For Hg3Bi2S2Cl8 (C2/m), the biaxial strain in the (100) plane is sought at which the mean nearest-neighbour distance equals 2.618 Å within 0.001 Å. The search uses rev-vdW-DF2 as implemented in VASP 6.6.1. Only the settings -0.8, 0, +0.8 and +1.6 % are available for these runs.

At 0 %, the starting point, the result is 2.611 Å. It is known that stretching a crystal usually moves its atoms apart. With the present value too low, the search therefore moves to +0.8 %, which returns 2.614 Å.

Fitting a straight line to the last two results puts the target at roughly +1.87 %. The closest setting that can be used is +1.6 %, and it gives 2.618 Å. This is within tolerance of the target, so the search ends here.